Finding a crystal with a given electronic permittivity among crystals that contain sodium

The goal is an electronic permittivity of 4.501, within 0.100, among 10 crystals that contain sodium. Each candidate is calculated in turn, using r2SCAN in the unnamed plane-wave code.

Known values of the minimum direct gap, taken from earlier calculations, are given for all candidates in the table.

```
candidate  structure  minimum direct gap (eV)
K2Na3I5       I4/mmm                    4.305
NaGaSnS4         I-4                    2.893
NaAlS2         I-42d                    4.356
Na6S5O          P31m                    1.582
Na3NbO8        I-42m                    3.245
Na3NbSe4       I-43m                    1.581
BaNa2SiS4      I-42m                    3.346
K3NaSe2O8      P-3m1                    4.704
KNaNb2O6         R3m                    2.769
Na2MgC2O6        R-3                    5.375
```

Guiding the search is a trend seen earlier in crystals that contain sodium, whose members with a larger minimum direct gap mostly show a lower electronic permittivity. We start with KNaNb2O6, which gives 4.827. Too high. Moving to a larger minimum direct gap, we try Na3NbO8 (3.245 eV) and get 2.754. The linear estimate from the last two results is a minimum direct gap of about 2.844 eV. NaGaSnS4, with 2.893 eV, is nearest among those left and gives 4.545. This crystal is the one sought, so the search ends after three runs.